Search among crystals that contain aluminium for a wanted minimum direct gap

Among 10 crystals that contain aluminium, we looked for a crystal with a minimum direct gap of 1.0 eV, within 0.1 eV. Each candidate was calculated separately with r2SCANh in VASP 6.6.1. The crystal structures had been relaxed beforehand with PBE.

Before the search, the mean atomic mass of every candidate was already known. The values are listed here.

| candidate | mean atomic mass (u) |
|---|---|
| AlIn3P4 (P-43m) | 61.92 |
| AlIn3Sb4 (P-43m) | 107.31 |
| AlGaIn2Sb4 (R3m) | 101.67 |
| Al2GaSb3 (P3m1) | 81.49 |
| AlH3 (R-3c) | 7.50 |
| Al4SbAs3 (P-43m) | 56.81 |
| AlIn3SbP3 (Amm2) | 73.27 |
| AlF3 (R-3c) | 20.99 |
| AlGa2Sb3 (P6_3mc) | 88.62 |
| AlIn3As4 (P-43m) | 83.89 |

Among crystals that contain aluminium, earlier results indicated that the minimum direct gap was mostly smaller where the mean atomic mass was higher. The search was guided by this.

The first candidate was AlGaIn2Sb4, whose minimum direct gap came out at 0.3 eV. That was too low, so a crystal with a lower mean atomic mass came next: AlGa2Sb3, whose mean atomic mass was 88.62 u. It gave 0.8 eV. Drawing a straight line through the last two results gave a mean atomic mass of about 83.40 u for the target. We chose AlIn3As4, whose mean atomic mass of 83.89 u was nearest among those left, and obtained 1.0 eV. This was the crystal in question, found after three runs.